## Which value of the share of Pb replaced by Sn brings Na2In3Pb3 (Pmmm) to the wanted volume per atom

I wanted to find the share of Pb replaced by Sn at which Na2In3Pb3 (Pmmm) has a volume per atom of 26.6 Å³ (tolerance 0.1 Å³), so I ran VASP with PBE at several settings. The settings available to me are 0, 33.3, 66.7 and 100 %, and nothing in between.

My first run, at 66.7 %, gave 27.2 Å³. That is too high, and from one run I couldn't tell which way to go, so I tried 0 % next. It gave 28.4 Å³. That moved away from the target. I switched to 100 %, on the other side, and got 26.6 Å³. This meets the target of 26.6 Å³ within the tolerance, and I ended the search after three runs.